The question is which of 8 crystals of space group P4/mmm has a c-axis product of resistivity and mean free path of 9.4 ×10⁻¹⁶ Ω m², within 0.2 ×10⁻¹⁶ Ω m². The c-axis product of resistivity and mean free path is calculated for one candidate at a time with LDA in SIESTA 5.4.2. The volume per atom of every candidate is known from earlier calculations. It is listed below.

```
candidate  volume per atom (Å³)
AgPb                     21.966
ZnPd                     13.170
IrW                      14.499
RhW                      14.240
AuRh                     14.892
PdPt                     14.419
AuPd                     15.266
AgAu                     16.298
```

Earlier results for crystals of space group P4/mmm show a trend. Those with a larger volume per atom mostly have a larger c-axis product of resistivity and mean free path. This guides the choice of candidate. The search starts with ZnPd. The result is 7.1 ×10⁻¹⁶ Ω m². This is below the target. The next candidate should have a larger volume per atom. The choice is AgAu (16.298 Å³), which gives 9.6 ×10⁻¹⁶ Ω m². With this result the search is complete after two runs. This crystal is the answer.